Search among crystals that contain aluminium for a wanted band gap

Calculations with PBE+D3 (CP2K) were run on one candidate after the other to find which of 13 crystals that contain aluminium has a band gap of 1.431 eV, with a tolerance of 0.100 eV. From earlier calculations, the formation energy is already known for every candidate. These values are collected below.

| candidate | structure | formation energy (eV/atom) |
|---|---|---|
| AlGa3O6 | Cm | -2.16 |
| AlGaSbAs | P3m1 | -0.24 |
| AlGaInN3 | P3m1 | -0.56 |
| Al2CuAgS4 | I-4 | -0.91 |
| AlAgTe2 | Amm2 | -0.13 |
| AlB5P6 | P-62m | 0.06 |
| MgAl2N2 | R-3m | -1.00 |
| Al2TeSe2 | R-3m | -0.66 |
| AlHO2 | Cmc2_1 | -2.36 |
| Al3InSb2AsP | Cm | -0.27 |
| Al2Ga2Sb2AsP | Pm | -0.27 |
| AlBAsN | P-6m2 | -0.20 |
| Al3B2Sb4As | Imm2 | 0.18 |

The choice of candidates was guided by earlier results for crystals that contain aluminium, in which those with a higher formation energy mostly show a smaller band gap.

1. To begin, Al2Ga2Sb2AsP is taken, giving a band gap of 0.000 eV.
2. Since the value is below the target, the next choice is Al2CuAgS4, whose formation energy is lower at -0.91 eV/atom. The result is 1.669 eV.
3. Joining the last two results by a straight line gives an estimated formation energy of about -0.82 eV/atom, and Al2TeSe2, with -0.66 eV/atom, is the closest candidate left. Its result is 0.000 eV.

Based on the results so far and the rule guiding the search, the sought crystal should have a formation energy between -0.91 eV/atom and -0.66 eV/atom. None of the untried candidates falls in this interval, so the search ended without a match after three runs. The closest result was that of Al2CuAgS4, at 1.669 eV.